Find the biaxial strain in the (001) plane that brings the density of ZnCd5BiAsP2 (Amm2) to 6.316 g/cm³ within 0.020 g/cm³. Calculations use PBEsol in GPAW 26.7.0. The runs are restricted to -1.5, 0, +1.5 and +3 %, and no other settings are available.

We start at 0 % and obtain 6.614 g/cm³.

At present the value is too high. It is known that stretching a crystal usually lowers its density, so the search moves to +3 %. This gives 6.317 g/cm³.

That lies within the tolerance, and the search is complete after two runs.